## The thickness of a film with (100) faces at which InCd2CuS4 (I-42m) attains a given electron affinity

At what thickness of a film with (100) faces does the electron affinity of InCd2CuS4 (I-42m) come to 4.129 eV, within 0.020 eV? This is settled by calculations with r2SCAN in VASP 6.6.1. Runs could be performed at 5.6, 8.5, 11.3 and 14.1 Å and at no other settings.

Starting at 11.3 Å, the result is 4.018 eV. With the value too low and only one run so far, a second run at 5.6 Å is needed. It yields 3.769 eV.

The last step led away from the target, and the run at 14.1 Å, on the other side, yields 4.132 eV. The result meets the target of 4.129 eV within the tolerance, so the search stops here.